The question is which of 9 crystals that contain oxygen reaches an electronic permittivity of 4.891, give or take 0.090. Each candidate gets its own PBEsol calculation in the unnamed code.

From earlier calculations we already know the minimum direct gap for every candidate. The table lists them.

```json
[
  {"candidate": "PbTiO3", "structure": "R3m", "minimum direct gap (eV)": 2.3},
  {"candidate": "LaAgO2", "structure": "R-3m", "minimum direct gap (eV)": 3.0},
  {"candidate": "Sr2TiO4", "structure": "I4/mmm", "minimum direct gap (eV)": 2.1},
  {"candidate": "Ba2GeO4", "structure": "I4/mmm", "minimum direct gap (eV)": 3.0},
  {"candidate": "RbNbO3", "structure": "P4mm", "minimum direct gap (eV)": 2.6},
  {"candidate": "Sr2NbAlO6", "structure": "Fm-3m", "minimum direct gap (eV)": 3.1},
  {"candidate": "Sc2Ge2O7", "structure": "C2/m", "minimum direct gap (eV)": 4.4},
  {"candidate": "Si2N2O", "structure": "Cmc2_1", "minimum direct gap (eV)": 4.9},
  {"candidate": "ZrHf2Pb3O9", "structure": "Pmm2", "minimum direct gap (eV)": 2.6}
]
```

Looking at earlier results for crystals that contain oxygen, we see that a larger minimum direct gap usually comes with a lower electronic permittivity. That tells us where to look.

Starting with ZrHf2Pb3O9, the result is 6.140. The value being too high, the search turns to Sr2NbAlO6, which has a larger minimum direct gap (3.1 eV). Its calculated value is 4.639. This is too low. A crystal with a smaller minimum direct gap is next. This is LaAgO2, with a minimum direct gap of 3.0 eV. It gives 4.951. This crystal fits, and the search ends after three runs.